## Matching a given band gap among crystals that contain antimony

The aim is to find which of 8 crystals that contain antimony has a band gap of 0.8 eV, within 0.1 eV. The band gap is calculated for one candidate at a time with WC in SIESTA 5.4.2.

For each candidate, the mean atomic mass is known in advance. The values are:

```
candidate    structure  mean atomic mass (u)
Al2SbP            P3m1                  51.7
InAlSb2          I-42d                  96.3
In2SbP           P-4m2                  95.6
MgAlSbTe           R3m                  75.2
In4SbP2N           R3m                  82.1
Ga2In3Sb4As        R3m                 104.6
SrBiSbO6          P312                  57.2
BiSb6             C2/m                 134.2
```

The choice was guided by a trend found in earlier results for crystals that contain antimony: where the mean atomic mass is higher, the band gap is mostly smaller.

The first calculation, for MgAlSbTe, yields a band gap of 1.4 eV. The value exceeds the target. The next candidate therefore has a higher mean atomic mass: Ga2In3Sb4As, at 104.6 u, which gives 0.0 eV. From the last two results, a linear estimate gives a mean atomic mass of roughly 87.8 u. The nearest remaining candidate, In4SbP2N, has 82.1 u and gives 0.0 eV. The search ended without a result. On the evidence of the computed values and the rule that guided the selection, the sought crystal would have a mean atomic mass between 75.2 u and 82.1 u, but none of the remaining untried candidates falls within that range. The closest value obtained was that of MgAlSbTe, at 1.4 eV.